The task is to find the biaxial strain in the (0001) plane that brings the volume per atom of Rh3W (P6_3/mmc) to 14.2 Å³, within 0.1 Å³. Calculations with SevenNet-l3i5 in SevenNet answer it. We restrict the search to -2, -1, 0, +1 and +2 %, since the setup allows runs at these settings only.

Our first run uses 0 % and returns 14.5 Å³. The last run leaves the value too high. It is known that stretching a crystal usually gives it more volume. Accordingly, the next run takes -2 %, giving 14.2 Å³. This is within the tolerance, so the search ends.